**Finding the pressure that gives BeSO4 (I-4) the wanted lattice parameter c**

At what pressure does the lattice parameter c of BeSO4 (I-4) come to 6.961 Å, to within 0.008 Å? I looked for it with r2SCAN, run in GPAW. The runs are limited to 0, 4, 8, 12 and 16 GPa.

The first run, at 0 GPa, gives 6.940 Å.
My first run sat at the very end of the available settings. Its value came out too low. So the search can only move in one direction. I ran 4 GPa next. The result is 6.941 Å.
That step went the right way but not far enough. So I went further, to 12 GPa. It gives 7.023 Å.
The target is bracketed by 4 GPa and 12 GPa. A run at 8 GPa, between the two, gives 6.979 Å.
So there is no setting that works. 6.961 Å lies between what 4 GPa and 8 GPa give, and they are adjacent. Both results are outside the tolerance. Of the two, 8 GPa is closer at 6.979 Å. A straight-line estimate gives about 6.1 GPa for the target.

Here are all the runs, in the order I made them.

| pressure (GPa) | c (Å) |
|---|---|
| 0 | 6.940 |
| 4 | 6.941 |
| 12 | 7.023 |
| 8 | 6.979 |